**How I picked one of the vanadium-doped crystals that contain oxygen for its change in volume per atom**

To find which of 9 vanadium-doped crystals that contain oxygen reaches a change in volume per atom of 0.65 % (within 0.09 %), I ran r2SCAN+D3(BJ)-ATM in the unnamed code on one candidate after another. From earlier calculations I already had the distance to the site's neighbours of each candidate:

```
candidate  crystal structure                     defect  mean distance to neighbours (Å)
In2O3                   R-3c  V-doped, cell of 40 atoms                            2.060
Sr2ZnMoO6               I4/m  V-doped, cell of 40 atoms                            1.878
Ba2SnO4               I4/mmm  V-doped, cell of 35 atoms                            1.970
HfTi3O8                 Immm  V-doped, cell of 36 atoms                            1.947
HfO2                P4_2/nmc  V-doped, cell of 48 atoms                            1.826
CaMoO4                I4_1/a  V-doped, cell of 48 atoms                            1.720
Nb2O5                   C2/c  V-doped, cell of 28 atoms                            1.923
GeSnO4                  Cmmm  V-doped, cell of 24 atoms                            1.943
K3NaSe2O8              P-3m1  V-doped, cell of 42 atoms                            1.705
```

Earlier results for vanadium-doped crystals that contain oxygen suggest that the change in volume per atom is mostly smaller when the distance to the site's neighbours is larger. That guided my choice.

1. I started with V-doped In2O3, which gives -1.29 %.
2. The value is too low, so V-doped HfO2 is tried next for its smaller distance to the site's neighbours of 1.826 Å. It gives 0.19 %.
3. A linear estimate from the last two results gives a distance to the site's neighbours of roughly 1.753 Å, so I went with V-doped CaMoO4 (1.720 Å), the closest left, and got -0.28 %.
4. That result for V-doped CaMoO4 goes against the trend, so the distance to the site's neighbours alone doesn't decide it. I continued from this point. To bring the value up, V-doped K3NaSe2O8 is chosen for its smaller distance to the site's neighbours (1.705 Å). Result: 0.72 %.

That matches 0.65 %, so this is the crystal I was after, found in four runs.